This search goes through 9 crystals of three elements to find one with a minimum optical phonon frequency of 229.8 cm⁻¹, within 6.0 cm⁻¹. Candidates are calculated one by one with PET-OMAD-S, using UPET.

Earlier calculations give the volume per atom of each candidate, as listed below.

| candidate | volume per atom (Å³) |
|---|---|
| YSc2N3 (P-3m1) | 12.167 |
| Ga6AsP5 (C222) | 20.507 |
| Cu2BrN (P-4m2) | 15.747 |
| Mg3NF3 (Pm-3m) | 10.719 |
| Tl3SbSe3 (R3m) | 28.837 |
| PdMoGe (P4/nmm) | 15.445 |
| Na2Mg5Sn3 (I4/mmm) | 25.374 |
| TaVN2 (Pmm2) | 9.579 |
| Ga4InAs5 (R3m) | 23.819 |

For crystals of three elements, earlier results give a useful rule: when the volume per atom is larger, the minimum optical phonon frequency is mostly lower. The choice below follows this rule.

The first candidate is PdMoGe. Its minimum optical phonon frequency comes out as 73.9 cm⁻¹. Too low. Following the rule of thumb, we pick TaVN2, with a smaller volume per atom of 9.579 Å³. The result is 231.8 cm⁻¹. The value is within the tolerance. This crystal is therefore the one sought, and the search ends after two runs.